The question now is at which strain along [0001] under uniaxial stress the uniaxial stress of Sc2PbB2O7 (R32) reaches -0.531 GPa, to within 0.100 GPa. I answer it with PET-OMAD-S calculations in UPET 0.3.1. The runs I have available cover -2, -1, +1 and +2 % and nothing in between.

Starting at -2 %, I find -1.124 GPa.

The current result is too low. I use the fact that more stretching needs more tensile stress, so -1 % is the natural next step. It gives -0.550 GPa.

That is within the tolerance, so I stop here.